Which of 13 films that contain ruthenium has a density of states near the Fermi level of 0.88 states/eV per atom, within 0.04 states/eV per atom? The density of states near the Fermi level is calculated with PBEsol in Quantum ESPRESSO, one candidate at a time.

Each candidate's mean nearest-neighbour distance is known from earlier calculations and appears in the following table.

```
candidate,crystal structure,film,mean nearest-neighbour distance (Å)
Ir3Ru3Se2O10(010),–,"10 Å, Se at the surface",1.98
YRu2Si2(100),I4/mmm,8.3 Å,2.49
SrRuO3(100),Pnma,8.2 Å,2.03
TiNbRu2(110),P4/mmm,4.3 Å,2.54
LaRu3SiSb(11-20),P-6m2,11.5 Å,2.58
IrRu2(0001),CdI2 type,6.6 Å,2.64
RuWO4(100),Cmmm,10.1 Å,1.92
IrRu3(100),Imm2,6.8 Å,2.57
RuO2(110),Pa-3,5.1 Å,1.88
PtRu(11-20),WC type,6.8 Å,2.57
AlCo2Ru2(001),–,"7 Å, Co at the surface",2.51
NbRuO4(100),Cmmm,6.5 Å,1.91
Co2Rh2Ru(110),I4/mmm,3.7 Å,2.37
```

Earlier results for films that contain ruthenium link mean nearest-neighbour distance and density of states near the Fermi level: where the mean nearest-neighbour distance is larger, the density of states near the Fermi level is mostly higher. This rule guides the search. The first candidate is IrRu3(100), and its density of states near the Fermi level comes out as 1.31 states/eV per atom. Too high, so the search moves to a smaller mean nearest-neighbour distance. SrRuO3(100), at 2.03 Å, gives 0.87 states/eV per atom. This crystal meets the target within the tolerance, which ends the search.